A search was made for the biaxial strain in the (001) plane at which the density of MoSiGe (I4mm) equals 7.40 g/cm³ to within 0.04 g/cm³, using PBEsol as implemented in VASP 6.6.1. Only the settings -3, -1.5, 0, +1.5 and +3 % can be examined, as the runs are restricted to these values.

The search begins at 0 %, where the value is 7.74 g/cm³. Because stretching a crystal usually lowers its density, a result that is too high points to the side of the range where +3 % lies, and the run at that setting gave 7.38 g/cm³.

This lies within the tolerance, and the search ended there. An interpolation between the calculated points places an exact value of 7.40 g/cm³ near +2.83 %.